Screening crystals that contain tin for a target band gap

We are looking for a crystal among 10 crystals that contain tin whose band gap is 2.07 eV, to within 0.08 eV. Each candidate is calculated with LDA in PySCF, one after the other. Before these calculations, the structures had already been relaxed with PBEsol.

The mean atomic mass is already known for each candidate and is listed in the table below.

```json
[
  {"candidate": "SnS", "structure": "Pnma", "mean atomic mass (u)": 75},
  {"candidate": "K2SnCl6", "structure": "Fm-3m", "mean atomic mass (u)": 46},
  {"candidate": "SnO2", "structure": "rutile", "mean atomic mass (u)": 50},
  {"candidate": "Cs4SnTeS3", "structure": "R3m", "mean atomic mass (u)": 97},
  {"candidate": "SnC", "structure": "wurtzite", "mean atomic mass (u)": 65},
  {"candidate": "Ge2Sn", "structure": "P-3m1", "mean atomic mass (u)": 88},
  {"candidate": "HfSn3O8", "structure": "Pmmm", "mean atomic mass (u)": 55},
  {"candidate": "Sn4Se3S", "structure": "P4/mmm", "mean atomic mass (u)": 93},
  {"candidate": "SiSn3", "structure": "I-42d", "mean atomic mass (u)": 96},
  {"candidate": "LuNi2Sn", "structure": "Heusler", "mean atomic mass (u)": 103}
]
```

Among crystals that contain tin, a higher mean atomic mass has mostly gone together with a smaller band gap in earlier results. That trend helps decide which candidate to try next. We started with SnC, which gives 1.98 eV. The target lies higher, so we went to a crystal with a lower mean atomic mass: HfSn3O8, at 55 u, which gives 0.79 eV. For HfSn3O8 the value went the wrong way, which shows that the mean atomic mass alone does not decide the outcome. Since the value is too low, we picked K2SnCl6, which has a lower mean atomic mass of 46 u. The result is 2.06 eV. This crystal meets the target within the tolerance, so no further candidates were needed after three runs.